Reaching a wanted band gap in Li2Se (antifluorite) by adjusting the thickness of a film with (111) faces

Our aim is to find the thickness of a film with (111) faces at which Li2Se (antifluorite) has a band gap of 3.09 eV, within 0.01 eV. To this end we carry out a series of PBEsol calculations in VASP. In answering this, we are restricted to the settings at which a run can be made, namely 6.9, 10.3, 13.7 and 17.2 Å.

At 10.3 Å, the first calculation gives a value of 3.18 eV. Since the result is too high and one point does not reveal the direction, we try 6.9 Å next and obtain 3.20 eV. That step moved away from the target, so the next run is at 13.7 Å, on the other side, and it yields 3.09 eV. The run at 13.7 Å gives 3.09 eV, which meets the target, so we stop here after three runs.